At which share of Y replaced by Hf does the bulk modulus of YB2 (P6/mmm) come to 263.64 GPa, within 5.00 GPa? Calculations with PBEsol in VASP 6.6.1 answer this. The settings that can be run are 0, 33.3, 66.7 and 100 %, and nothing in between.

The first run, at 33.3 %, gives 200.38 GPa.

At this point the result is too low, but one run cannot show the direction. A second run at 100 % yields 265.92 GPa. So the answer is 100 %, where the value is 265.92 GPa. It took two runs to reach 263.64 GPa.